We look for the biaxial strain in the (0001) plane at which GeBi3SbTe7 (P3m1) has a minimum direct gap of 0.76 eV. A result within 0.02 eV of this counts as a match. All runs use HSE06@PBE in GPAW 26.7.0. Before these calculations, the crystal structures had been relaxed with r2SCAN+rVV10. Only the following settings are open to us for calculations: -1.2, 0, +1.2 and +2.4 %. Any answer must come from one of these.

As a starting point we choose +2.4 %, and the calculation gives 0.62 eV. A value that is too low at an extreme setting narrows the search a good deal: only the settings on one side are left. Following this, we move on to +1.2 %. The calculation gives 0.71 eV. A linear estimate from the last two runs puts the target at about +0.5 %. The nearest setting we can use is 0 %, which gives 0.79 eV. Here no available setting gives the target. The neighbouring settings 0 % and +1.2 % give results on either side of 0.76 eV, yet both fall outside the tolerance. The nearest result comes from 0 %, which gives 0.79 eV. If we draw a straight line between the two results, it meets the target at about +0.5 %.